The goal is to find, among 11 crystals of space group Imm2, one with a bulk modulus of 69 GPa to within 8 GPa. We compute the bulk modulus candidate by candidate, using SevenNet-l3i5 in SevenNet.

Earlier calculations have the volume per atom for all the candidates, listed below.

```
candidate   volume per atom (Å³)
TaPd3Rh5                    15.1
AlB2Sb3                     21.9
CoCu3Ag                     13.1
TiNbO4                      18.6
Si3SnO8                      9.1
AlGa2Sb3                    29.8
MoSnTe2S2                   28.6
Ga4InSb5                    30.9
Zn3Sn2O5                    15.0
YGaCu2O4                    13.5
ZrHfNb2VN5                  11.0
```

So for crystals of space group Imm2, earlier results say the volume per atom and the bulk modulus mostly move in opposite directions. A larger volume per atom tends to mean a lower bulk modulus, and we pick on that basis. First up is Si3SnO8, at 239 GPa. That is too high, so a crystal with a larger volume per atom comes next: AlB2Sb3, with a volume per atom of 21.9 Å³. It gives 64 GPa. Here we have it: this crystal is the one we wanted.